The question is which of 15 crystals that contain tantalum has an elastic constant C11 within 20 GPa of 178 GPa. Calculations with PBEsol in VASP 6.6.1 are made for one candidate after another.

Earlier calculations provide the volume per atom of the candidates. The following table summarises them.

| candidate | structure | volume per atom (Å³) |
|---|---|---|
| TaGe | rock salt | 17.6 |
| Ta2NbCN2 | P3m1 | 10.8 |
| Ta2Ag3 | I4/mmm | 16.8 |
| Ba2TaAlO6 | P4/mmm | 12.8 |
| TaWMoP3 | P3m1 | 14.6 |
| KTaS3 | cubic perovskite | 22.3 |
| Ta2CoMo | Heusler | 15.2 |
| K2TaSbO6 | Fm-3m | 12.6 |
| Hf3TaC4 | Pm-3m | 11.8 |
| Ta2Co | I4/mcm | 15.0 |
| LiTaF6 | R-3 | 14.7 |
| TiTaFe2 | Heusler | 13.1 |
| TaSiC2 | P6_3mc | 12.2 |
| Sr2TaAlO6 | P4/mmm | 12.0 |
| TaGaNi2 | Heusler | 12.9 |

Among crystals that contain tantalum, a larger volume per atom mostly goes with a lower elastic constant C11, as earlier results show. The search uses this to choose the next candidate.

Beginning with Ta2CoMo, the calculated elastic constant C11 is 371 GPa. Since the result lies above the target, a crystal with a larger volume per atom is taken next: Ta2Ag3, at 16.8 Å³, which gives 247 GPa. A straight line through the last two points indicates a volume per atom of about 17.7 Å³, and TaGe, whose volume per atom of 17.6 Å³ is the nearest among the rest, returns 408 GPa. Contrary to expectation, TaGe lies further from the target. This shows that the volume per atom alone does not decide the outcome. Since the result is too high, KTaS3 is chosen next for its larger volume per atom of 22.3 Å³. It yields 188 GPa. The target was 178 GPa, and this result lies within the tolerance. This crystal is therefore the one that was sought.